We ask at which share of Zn replaced by Cd the lattice parameter c of ZnSe (P6_222) reaches 9.1192 Å, within 0.0400 Å, and answer this with HSE06 calculations in the unnamed code. Calculations are available only at the following settings: 0, 33.3, 66.7, 83.3 and 100 %.

A first calculation at 83.3 % gives a value of 9.7696 Å. This is too high, and a single run does not show which way to go, so a second run is made at 66.7 %. It gives 9.6414 Å. That moved toward the target without reaching it. Continuing in the same direction to 33.3 % gives 9.3790 Å. A straight line through the last two runs reaches the target at about 0 %. The nearest available setting is 0 %, which gives 9.1169 Å. That result is close enough to the target, so no further runs are needed. In total the search took four runs.